Which of 10 films that contain zinc has an ionisation energy of 5.10 eV, within 0.03 eV? We calculate the ionisation energy for one candidate at a time. Each run uses PW91 in GPAW. Before these calculations, all structures were relaxed with PBEsol. For each candidate, the band gap is already known from previous calculations. The table collects them.

| candidate | crystal structure | film | band gap (eV) |
|---|---|---|---|
| ZnHgSe2(11-20) | P3m1 | 8.3 Å | 1.29 |
| Zn2SeS(11-20) | R3m | 3.9 Å | 2.64 |
| ZnHgSeS(11-20) | R3m | 8.1 Å | 1.27 |
| MgZnNF(11-20) | P-6m2 | 3.5 Å | 2.48 |
| ZnCdSe2(11-20) | P3m1 | 8.3 Å | 1.79 |
| MgZnO2(010) | – | 11 Å, Mg at the surface | 1.74 |
| ZnP2(001) | P4_12_12 | 18.4 Å | 1.41 |
| Zn2Si2Sb2AsP(11-20) | – | 8 Å, P at the surface | 0.39 |
| ZnO(001) | rock salt | 6.4 Å | 0.80 |
| MgZn2SnO4(010) | – | 11 Å, Sn at the surface | 2.12 |

For films that contain zinc, earlier results link two properties. A larger band gap mostly comes with a higher ionisation energy. We pick candidates with this in mind.

ZnHgSeS(11-20) is calculated first. Its ionisation energy is 5.75 eV. This is too high. So we pick a crystal with a smaller band gap: Zn2Si2Sb2AsP(11-20), with 0.39 eV. It gives 4.99 eV. We are below the target. Next is ZnO(001), with a larger band gap of 0.80 eV. Its result is 5.12 eV. The tolerance is met. We have found the crystal we were looking for.